Which of 8 crystals that contain tungsten has a minimum direct gap of 1.74 eV, within 0.06 eV? The minimum direct gap is calculated with HSE06 in VASP 6.6.1, one candidate at a time. Before these calculations, each structure was relaxed with rev-vdW-DF2. Already known for all candidates is the mean atomic mass:

```
candidate           mean atomic mass (u)
W3MoSe3S5 (P3m1)                      87
WMoTe4 (Pmma)                        132
WMoTe3Se (P3m1)                      124
W3MoTe2Se6 (P-6m2)                   115
WMoTe2Se2 (P-6m2)                    115
WMo3O12 (Pm)                          41
W2Mo2TeSe7 (P3m1)                    103
WS2 (P6_3/mmc)                        83
```

In earlier results for crystals that contain tungsten, the minimum direct gap is mostly smaller where the mean atomic mass is higher. Candidates are chosen accordingly.

The first candidate is WMoTe2Se2, with a minimum direct gap of 0.72 eV.

Too low. Next is WS2, whose mean atomic mass is lower at 83 u, giving 2.29 eV.

A linear estimate from the last two results places the target near a mean atomic mass of 94 u. The closest remaining candidate is W3MoSe3S5, at 87 u, giving 1.62 eV.

Search ended without a match after three runs. From the results and the search rule, the wanted crystal should have a mean atomic mass between 83 u and 87 u, but no untried candidate falls in that range. Closest result: W3MoSe3S5, at 1.62 eV.